We need the pressure that brings the lattice parameter b of CoCu (Cmmm) to 3.9132 Å, within 0.0060 Å. Runs are made with PBEsol in Quantum ESPRESSO. Results can be obtained only for 0, 5, 10 and 20 GPa.

Run 1 at 0 GPa gives 4.0326 Å.
It is known that pressure usually shortens the lattice parameters. The value is too high, so 5 GPa is the next setting. It gives 3.9977 Å.
The last two points, joined by a straight line, hit the target near 17.1 GPa. Next run: 20 GPa. Result: 3.9118 Å.
That meets the target of 3.9132 Å within the tolerance. No further runs are needed.

The runs above are summarized in the table below, oldest first.

```json
[
  {"pressure (GPa)": 0, "b (Å)": 4.0326},
  {"pressure (GPa)": 5, "b (Å)": 3.9977},
  {"pressure (GPa)": 20, "b (Å)": 3.9118}
]
```